We now ask which of 15 crystals that contain aluminium has a band gap of 1.40 eV, within 0.08 eV, calculating the band gap for one candidate at a time with SCAN in VASP.

Each candidate's mean nearest-neighbour distance is already available from earlier calculations, and the table below sets these values out.

| candidate | mean nearest-neighbour distance (Å) |
|---|---|
| ZrAlAg2BO6 (R3m) | 1.7790 |
| LiAl2Ir (Heusler) | 2.5848 |
| AlGa2In3As6 (P31m) | 2.5040 |
| Al3P2N (P3m1) | 2.1262 |
| ZrAlNi2 (P6_3/mmc) | 2.4916 |
| AlAs (zinc blende) | 2.4560 |
| Al2SnPbO6 (P4/mmm) | 1.9870 |
| Hf2Al3Ni (R-3m) | 2.6585 |
| AlBP2 (R3m) | 2.0784 |
| LiAl2Pd (Heusler) | 2.6107 |
| AlN (zinc blende) | 1.8896 |
| AlGaCo2 (Heusler) | 2.4406 |
| Al4GaP5 (Imm2) | 2.3644 |
| Sc3Al3Ga2Ir (P-62m) | 2.6491 |
| AlGa2As2P (P3m1) | 2.4090 |

Earlier results for crystals that contain aluminium show that those with a larger mean nearest-neighbour distance mostly have a smaller band gap, and this guides our choice among the candidates. Our first choice is Al4GaP5, for which we obtain 1.89 eV. As the last result is too high, we pick ZrAlNi2, whose mean nearest-neighbour distance of 2.4916 Å is larger, and find 0.00 eV. If we draw a straight line through the last two results, the target falls at a mean nearest-neighbour distance of roughly 2.3974 Å. The closest remaining candidate is AlGa2As2P, at 2.4090 Å, which yields 1.34 eV. With this result inside the tolerance, we have found the crystal we were looking for.